## Finding the share of W replaced by Mo that gives WN (WC type) a chosen density

Which share of W replaced by Mo gives WN (WC type) a density of 16.5 g/cm³, within 0.4 g/cm³? We find out by calculation with HSE06 in the unnamed code. Only the settings 0, 25, 50, 75 and 100 % are open to us.

First run: at 75 %, the result is 11.0 g/cm³. The value lies below the target. One point does not fix the direction. So we try 100 % next, which gives 9.3 g/cm³. The value moved away from the target. We switch to the other side, at 50 %, which gives 12.8 g/cm³. We moved in the right direction, but too little. The next setting, 25 %, goes further. The result is 14.6 g/cm³. The last step went the right way but not far enough. So the next run is at 0 %, further on. It gives 16.4 g/cm³. This meets the target within the tolerance. The search took five runs.